For ZrHf3O8 (P1), I searched for the biaxial strain in the (001) plane that gives a minimum direct gap of 4.327 eV within 0.006 eV, using calculations with PBE in VASP 6.6.1. My calculations are limited to the settings -1.5, -0.75, 0, +0.75 and +1.5 %.

For a starting point I chose +0.75 %. This gave 4.300 eV. The value was below the target, but with only one run I did not know in which direction to change the setting. I therefore tried -0.75 % next and got 4.342 eV.

A straight line through the last two runs reaches the target at about -0.21 %. The nearest setting I could use was 0 %, and it gave 4.325 eV. Because this result is within the tolerance of the target, I did not need any further runs.

The runs I made, listed in the same order as I did them, are shown in this table.

| strain (%) | minimum direct gap (eV) |
|---|---|
| 0.75 | 4.300 |
| -0.75 | 4.342 |
| 0 | 4.325 |